## Finding the strain along [001] under uniaxial stress at which GaIn3TeSe3 (Cm) reaches a target band gap

This section seeks the strain along [001] under uniaxial stress that brings the band gap of GaIn3TeSe3 (Cm) to 0.95 eV, within 0.01 eV. The calculations are done with HSE06@PBE in GPAW. All calculations start from structures relaxed earlier with PBE+D3(BJ). Only the settings -1, 0, +1 and +2 % were available for the runs.

A first run is made at +2 % and gives 0.70 eV. Because the opening run already used the outermost setting and came out too low, the search could move in one direction only. The next run used +1 %, with the result 0.80 eV. Moving on in the same direction, the next run is at -1 % and gives 0.95 eV. This is within the tolerance, so the search ends here.